**Target mean nearest-neighbour distance among crystals of four elements**

Among 11 crystals of four elements, one with a mean nearest-neighbour distance of 2.112 Å ± 0.020 Å is to be found. MACE-MPA-0 calculations in MACE are made for one candidate at a time. The candidates are listed with their known mean atomic mass.

| candidate | structure | mean atomic mass (u) |
|---|---|---|
| KNb2BiO6 | I-42m | 53 |
| ZrNbPb2O6 | P4/m | 69 |
| AlAgSeS | I2_12_12_1 | 61 |
| Ti3VC2N2 | R-3m | 31 |
| FeCoIrSi | F-43m | 84 |
| VW2Si4Ge2 | Cm | 75 |
| PtRuRe2Si2 | Pmn2_1 | 121 |
| YSc3Ga2N6 | P3m1 | 37 |
| Hf2Ti2WC5 | R3m | 70 |
| MnCoIrSi | F-43m | 84 |
| HfRuSn2O6 | C2/m | 61 |

Earlier results for crystals of four elements show that those with a higher mean atomic mass mostly have a larger mean nearest-neighbour distance. This was used to guide the choice of candidates.

First, VW2Si4Ge2 is tried, giving 2.578 Å.

Since the value is too high, a lower mean atomic mass is looked for. YSc3Ga2N6 (37 u) is chosen and gives 2.228 Å.

Too high a value is found, so the search moves to a lower mean atomic mass. For Ti3VC2N2, with 31 u, 2.109 Å is obtained.

This crystal is therefore the one that was sought, and the search ends after three runs.